Ta3Nb3V2N8 (P3m1): biaxial strain in the (0001) plane required for a given mean nearest-neighbour distance

Task: find the biaxial strain in the (0001) plane at which the mean nearest-neighbour distance of Ta3Nb3V2N8 (P3m1) reaches 2.1676 Å, within 0.0010 Å. Calculations use MACE-MPA-0 in MACE. Runs can only be made at the following settings: -2.4, -1.6, -0.8 and 0 %.

Starting at −0.8 %, the result is 2.1752 Å.

The result so far is too high, and stretching a crystal usually moves its atoms apart. On that basis the search continues with −1.6 %, which returns 2.1678 Å. The search ends here, since the result is close enough to the target. Total: two runs.